The aim is a volume per atom of 21.01 Å³ for AgGaS2 (I-42d), within 0.01 Å³, by changing the strain along [100] under uniaxial stress. Each setting was calculated with PBEsol, using VASP. Keep in mind that we can only run the calculations at 0, +1, +2 and +3 %, so the answer has to be one of those settings.

The first run, at 0 %, gives 20.92 Å³. The current result is too low, and stretching a crystal usually gives it more volume. Putting those two together, the next setting to try was +2 %. It gave 20.99 Å³. From the last two runs, a linear estimate gives about +2.6 %. Taking the nearest available setting, +3 %, the result is 21.01 Å³. That is within the tolerance, so the search stops here.